Crystals of space group Cc that contain sulfur with a specified longitudinal speed of sound

Target: longitudinal speed of sound = 5.3 km/s ± 0.1 km/s. Candidates: 9 crystals of space group Cc that contain sulfur. Method: PBEsol in VASP, one candidate per run. Values of mean nearest-neighbour distance for the candidates, from earlier calculations:

| candidate | mean nearest-neighbour distance (Å) |
|---|---|
| GaCuSeS | 2.3026 |
| Si2CSO | 1.7832 |
| BaSeS | 2.5823 |
| Ga2S3 | 2.2462 |
| SiS2 | 2.1361 |
| AlGaS3 | 2.2340 |
| Ga2TeSeS | 2.3821 |
| In2S3 | 2.4570 |
| MgSiS3 | 2.1598 |

Rule from earlier results, limited to crystals of space group Cc that contain sulfur: a larger mean nearest-neighbour distance mostly goes with a lower longitudinal speed of sound. This rule guides the choice.

1. The first candidate is In2S3, with a longitudinal speed of sound of 3.1 km/s.
2. Too low. Next: MgSiS3, with a smaller mean nearest-neighbour distance (2.1598 Å). Result: 4.5 km/s.
3. The result falls short of the target. The next candidate has a smaller mean nearest-neighbour distance: SiS2 (2.1361 Å), giving 4.6 km/s.
4. The value is below the target, which calls for a smaller mean nearest-neighbour distance. Si2CSO, at 1.7832 Å, gives 7.2 km/s.

For the target of 5.3 km/s, the results so far and the search rule place the mean nearest-neighbour distance of the wanted crystal between 1.7832 Å and 2.1361 Å. None of the untried candidates falls within these bounds. The nearest value found was 4.6 km/s, for SiS2.